This search sought the biaxial strain in the (001) plane giving CdCu2SnSe4 (I-42m) a volume per atom of 23.992 Å³, within 0.020 Å³. All runs used PBEsol with the unnamed code. Runs were possible only at -2.4, -1.6, -0.8 and 0 %.

The first run, at -2.4 %, gave 23.596 Å³.

The value so far was too low. Since stretching a crystal usually gives it more volume, the next run used -0.8 %, which gave 23.871 Å³.

The last two results, joined by a straight line, pointed to about -0.10 %. The nearest setting was 0 %, which gave 23.997 Å³.

This was within the tolerance, and the search for 23.992 Å³ ended after three runs.

The table below records every run from this study in the order it was carried out.

| strain (%) | volume per atom (Å³) |
|---|---|
| -2.4 | 23.596 |
| -0.8 | 23.871 |
| 0 | 23.997 |